## Finding the share of Ge replaced by Sn at which SiGe3 (R3m) has the desired volume per atom

This search concerns SiGe3 (R3m): which share of Ge replaced by Sn brings its volume per atom to 25.4 Å³, within 0.4 Å³? Each run is a calculation with vdW-DF-C09 in SIESTA 5.4.2. The available settings are limited to 0, 33.3, 66.7, 83.3 and 100 %, and no runs can be made at other values.

The first run, at 100 %, gives 31.6 Å³. The first value, obtained at the extreme setting, exceeds the target. Only one side is left open, and the next run, with 83.3 %, gives 30.0 Å³. A straight line through the last two runs reaches the target at about 35 %. The nearest setting available is 33.3 %, which gives 25.6 Å³. This is within the tolerance, and the search ends here.